The biaxial strain in the (0001) plane at which the maximum zone-centre phonon frequency without LO shift of Ta2C (CdI2 type) reaches 661.80 cm⁻¹ within 4.00 cm⁻¹ is sought. It is determined by r2SCAN calculations with the unnamed plane-wave code. Runs are restricted to -3.6, -2.4, -1.2 and 0 %, and no other settings can be used.

The first run, at 0 %, gives 654.22 cm⁻¹.

The opening run at the outermost setting gave too low a value. The search was accordingly continued on the only side left, with −1.2 %, for which 671.82 cm⁻¹ was obtained.

No setting meets the target. The target of 661.80 cm⁻¹ lies between the results for the neighbouring settings −1.2 % and 0 %, but neither result is within the tolerance. The closest is 0 %, with 654.22 cm⁻¹. A straight-line interpolation between the two reaches the target at about −0.5 %.